This section identifies which of 9 films with (001) faces that contain indium has a surface energy of 0.326 J/m², within 0.040 J/m². The surface energy is calculated for one candidate at a time with PBE in GPAW 26.7.0.

The table below lists the mean nearest-neighbour distance of each candidate, taken from earlier calculations.

| candidate | crystal structure | film | mean nearest-neighbour distance (Å) |
|---|---|---|---|
| AlInO3(001) | C2/m | 5.9 Å | 1.8452 |
| InP(001) | rock salt | 8.3 Å | 2.7262 |
| InAs(001) | rock salt | 14.4 Å | 2.8293 |
| YIn2N3(001) | Immm | 10.0 Å | 2.2695 |
| GaInBi2(001) | P4_2/nmc | 14.8 Å | 3.0348 |
| InN(001) | rock salt | 14.1 Å | 2.3339 |
| InTe(001) | rock salt | 9.4 Å | 3.1115 |
| In(001) | I4/mmm | 13.9 Å | 3.3381 |
| In2AsP(001) | P2_13 | 3.7 Å | 2.5456 |

Earlier calculations on films with (001) faces that contain indium indicate that mean nearest-neighbour distance and surface energy mostly move in opposite directions: a larger mean nearest-neighbour distance usually accompanies a lower surface energy. The candidates are chosen accordingly.

The first candidate is YIn2N3(001), with a surface energy of 1.894 J/m². A result above the target calls for a crystal with a larger mean nearest-neighbour distance. The next candidate, In(001) (3.3381 Å), gives 0.351 J/m². This crystal is therefore the one sought, and the search ends.